### Finding the share of Zn replaced by Cd that sets the lattice parameter b of MgZn2O3 (Cm)

Worked exercise: using MACE-MPA-0 in MACE 0.3.16, determine the share of Zn replaced by Cd for which the lattice parameter b of MgZn2O3 (Cm) equals 3.50 Å to within 0.01 Å. The calculations can be carried out only at the following settings: 0, 25, 50, 75 and 100 %.

The first run, at 75 %, gives 3.43 Å. The value is below the target. One run alone does not show the direction to move in, so we try 25 % next and obtain 3.33 Å.

The direction was wrong, so 100 %, on the opposite side, comes next, giving 3.50 Å. This meets the target of 3.50 Å within the tolerance, and the search ends after three runs.